Which of these 16 crystals of space group R3 has a band gap of 2.9 eV, give or take 0.2 eV? We work through them one by one with r2SCAN runs in VASP. The crystal structures were relaxed beforehand with PBEsol. The mean atomic mass of each candidate is already known:

```
candidate   mean atomic mass (u)
LiSn2BiO6                   54.9
Li2NbSbO6                   32.5
GaIn3O6                     51.0
Si7Ge                       33.7
Li2IrReO6                   48.8
ZrZn2GeO6                   39.1
MgTi2NiO6                   27.5
Y2ScAlO6                    34.6
TiRuBi2O6                   66.3
TiRu2PbO6                   55.3
LiTi2BiO6                   40.8
ScAlGa2Se6                  68.5
LiNbAgBiO6                  51.3
Sc2AlInO6                   32.8
TiCd2SnO6                   48.7
Hf3Nb3SnSb                 131.8
```

Among crystals of space group R3, a higher mean atomic mass mostly goes with a smaller band gap in earlier results. We use that to guide the choice. We started with ZrZn2GeO6. Its band gap comes out at 3.9 eV. Too high, so we chose TiRu2PbO6, with a higher mean atomic mass of 55.3 u. It gives 0.0 eV. The linear estimate points to a mean atomic mass of about 43.3 u. Closest among the rest is LiTi2BiO6, with 40.8 u. Result: 3.0 eV. So this crystal is the one the search was after. Done after three runs.